Finding the biaxial strain in the (001) plane that gives Cs2SnPbI6 (P4/m) a chosen band gap

For Cs2SnPbI6 (P4/m), we searched for the biaxial strain in the (001) plane at which the band gap equals 0.63 eV to within 0.01 eV, using PBEsol as implemented in GPAW. Runs could be performed only at -3.6, -2.4, -1.2 and 0 %.

At 0 %, the first calculation yields 0.71 eV.

Because the first run was made at an extreme setting and its value came out too high, the search can move in one direction only. With −1.2 %, the result is 0.63 eV.

This value is close enough to the target of 0.63 eV, and no further runs are needed.